How the share of Co replaced by Ir changes the volume per atom of MnCoSi (Pnma)

Our task concerns MnCoSi (Pnma). We look for the share of Co replaced by Ir at which its volume per atom is 13.007 Å³, within 0.100 Å³. The calculations use LDA and run in VASP. Keep in mind that only a few settings are available. They are 0, 25, 50, 75 and 100 %.

At 75 %, the first calculation yields 12.576 Å³. This value is too low. One run does not tell us which way to go. So we make a second run at 50 %, which gives 11.963 Å³.

A linear estimate from the last two runs points to about 93 %. We cannot use that exact value. The closest setting is 100 %, and it gives 13.066 Å³. The result is close enough to the target of 13.007 Å³. We can stop the search now.